Using PET-OMAD-S in UPET, we look for the strain along [11-20] under uniaxial stress that brings the uniaxial stress of SiO2 (P6_222) to -2.261 GPa, within 0.200 GPa. Keep in mind that the settings are fixed in advance. Only -2, -1, +1 and +2 % can be used.

A first calculation at +2 % yields 2.392 GPa. At this point the value is too high. It is known that more stretching needs more tensile stress, so the search moves to +1 %. The result there is 1.198 GPa. If we draw a straight line through the last two results, it meets the target at roughly -1.9 %. We use the closest setting, -2 %, and obtain -2.312 GPa. Since this is close enough to -2.261 GPa, the search is complete.